Searching crystals that contain gallium for a given band gap

Which of 13 crystals that contain gallium has a band gap of 1.92 eV, within 0.10 eV? I worked through them one at a time with SCAN calculations in GPAW 26.7.0. The structures were relaxed beforehand with PBEsol, not with the method used for these values. The mean atomic mass is already known for every candidate, as listed below.

```
candidate,structure,mean atomic mass (u)
ScAl3Ga4P8,Fmm2,40.8
Ga4BiAs3,Pmm2,89.1
GaInTe2,R-3m,109.9
ScGa2InO6,R3,39.5
Ga3In5Se8,C2,88.4
Y2AlGaO6,R-3,37.1
Ga3SbN2,P6_3mc,59.8
Ga2InSb3,I-4m2,103.3
GaIn3O6,R3,51.0
ScAlGaIn3N6,Cm,47.5
GaIn5P6,P3m1,69.1
ScAlGa2P4,I2_12_12_1,41.9
Ga2InAs3,Imm2,79.8
```

Earlier results for crystals that contain gallium suggest that the band gap is mostly smaller when the mean atomic mass is higher. That guided my choice. For GaInTe2, my first candidate, the band gap is 0.00 eV. The value is too low, so Ga2InAs3 is tried next for its lower mean atomic mass of 79.8 u. It gives 0.37 eV. To bring the value up, GaIn3O6 is chosen for its lower mean atomic mass (51.0 u). Result: 1.91 eV. This is the one, and the search ends here.